## Searching crystals of space group R-3m that contain nitrogen for a given shear modulus

There are 14 crystals of space group R-3m that contain nitrogen to choose from. We look for one with a shear modulus of 133.4 GPa, within 4.0 GPa, calculating one candidate at a time with MACE-MPA-0+D3(BJ) in MACE 0.3.16. Earlier calculations give the formation energy of every candidate. These values are collected in the following table.

```
candidate	formation energy (eV/atom)
Li7Ag2N3	-0.337
Sc4AlN5	-1.945
ScInN2	-0.966
YAl2CNO	-1.660
Sc3In2N5	-1.198
TaAgN2	-0.516
NaN3	-0.268
Zr5SiN8	-1.384
Hf5SiN8	-1.563
Sc4GaN5	-1.737
Y2Sc2AlN5	-1.772
YScAl2N4	-1.552
Li7Cu2N3	-0.424
Al2AsCNO	-0.760
```

Among crystals of space group R-3m that contain nitrogen, a higher formation energy has in earlier results mostly gone together with a lower shear modulus. The search draws on this tendency. For YAl2CNO, the first candidate, the calculation yields 108.8 GPa. The next candidate, Sc4AlN5, has a lower formation energy of −1.945 eV/atom, since the last result was too low. It gives 162.9 GPa. Through the two latest results we draw a straight line, which meets the target near a formation energy of −1.790 eV/atom. We take Y2Sc2AlN5, with −1.772 eV/atom, and obtain 130.0 GPa. The tolerance is satisfied. The search ends with this crystal.